A search of point defects in crystals that contain nitrogen for a target defect formation energy

In this example we ask which of 12 point defects in crystals that contain nitrogen has a defect formation energy of 12.7 eV, within 0.3 eV. The defect formation energy is calculated for one candidate at a time, using r2SCAN in the unnamed code. Before we begin, it is helpful to see the outward shift of the neighbours of each candidate. The values in the table come from earlier calculations.

```
candidate    crystal structure                                               defect  mean outward shift of neighbours (Å)
Si2Ge3SnN8                 R3m  N vacancy (next to 3 Ge and 1 Sn), cell of 27 atoms                                 −0.09
Sc3Al2GaN6                  R3            N vacancy (site 2 of 4), cell of 23 atoms                                 −0.06
ZrHf2TiC2N2             P4/mmm                         Hf vacancy, cell of 31 atoms                                  0.06
TaWN2                     Pmm2           Ta vacancy (site 1 of 2), cell of 23 atoms                                  0.09
ZrHfN                   Pmn2_1                         Zr vacancy, cell of 23 atoms                                  0.06
ZrTa2Nb3N6                  Cm  N vacancy (next to 3 Nb and 3 Ta), cell of 35 atoms                                 −0.01
AlGaIn5N7                  R3m    Al-on-In antisite (site 3 of 5), cell of 42 atoms                                 −0.21
Al3Ga5N8                  P3m1    Al-on-Ga antisite (site 5 of 5), cell of 48 atoms                                 −0.05
TaWMoN3                     R3                  Ta-on-Mo antisite, cell of 24 atoms                                 −0.02
In2AsN                     R3m                         As vacancy, cell of 51 atoms                                 −0.20
Ga5AsP2N2                  R3m            P vacancy (site 2 of 2), cell of 39 atoms                                 −0.11
Th2SeN2                 I4/mmm                         Th vacancy, cell of 24 atoms                                  0.10
```

Within point defects in crystals that contain nitrogen, earlier results show that the defect formation energy is mostly higher when the outward shift of the neighbours is larger. This observation guides the choice that follows.

Our starting candidate is the Ta-on-Mo antisite in TaWMoN3, whose defect formation energy is found to be −1.9 eV.

We are below the target, so we look for a larger outward shift of the neighbours. The choice falls on the Th vacancy in Th2SeN2, with 0.10 Å, which gives 12.8 eV.

This is the crystal we were looking for, and the search ends here after two runs.